Finding the pressure that gives Y2AlIn2N5 (Imm2) the wanted minimum direct gap

At which pressure does the minimum direct gap of Y2AlIn2N5 (Imm2) reach 1.59 eV, within 0.02 eV? I ran PBE calculations in Quantum ESPRESSO 7.5 to find out. The runs are limited to the following settings: 0, 3, 6 and 9 GPa.

Starting at 0 GPa gives 1.46 eV. The value from the first run is too low, and that run used the end setting of the range. So the only settings worth trying are on the opposite side. With 6 GPa the result is 1.69 eV.

Drawing a straight line through the last two results puts the target near 3.4 GPa. I ran the nearest setting, 3 GPa, and got 1.58 eV. That is within the tolerance, so the search stops here.